## Searching crystals of space group Pmm2 for a chosen density

The task is to find, among 15 crystals of space group Pmm2, one with a density of 10.08 g/cm³, give or take 0.30 g/cm³. Each candidate is calculated in turn with PW91 in SIESTA.

Before any calculation, the mean atomic mass of every candidate is at hand:

| candidate | mean atomic mass (u) |
|---|---|
| Sr2TiSnO6 | 43.78 |
| Ta2SiGe | 115.65 |
| V2W2CN3 | 65.45 |
| KScHf2O6 | 53.70 |
| Ba2ScTaO6 | 59.66 |
| Ag2PdSn | 110.22 |
| Sr2NbBiO6 | 57.31 |
| NbNi6Mo | 67.63 |
| MnCoCu5Pd | 67.25 |
| Si5Ge8Sn3 | 67.35 |
| GaIn3Sb3As | 106.80 |
| MgCuPCl | 38.57 |
| CuAg5Sn2 | 105.04 |
| Na2Mg2SiSe | 33.61 |
| GaInSbP | 84.32 |

In earlier results for crystals of space group Pmm2, those with a higher mean atomic mass mostly had a higher density. This rule shapes which candidate comes next.

The search opens with Sr2NbBiO6. Its density is 5.42 g/cm³. The result is too low. The next pick is CuAg5Sn2, with a higher mean atomic mass of 105.04 u. It returns 9.27 g/cm³. Drawing a straight line through the last two results suggests a mean atomic mass of about 115.08 u. Next is Ta2SiGe, which comes nearest with 115.65 u. It returns 11.48 g/cm³. A linear estimate from the last two results points to a mean atomic mass near 108.93 u. The closest remaining candidate is Ag2PdSn, with 110.22 u. Its result is 9.93 g/cm³. The result falls within the tolerance. This is the crystal the search set out to find.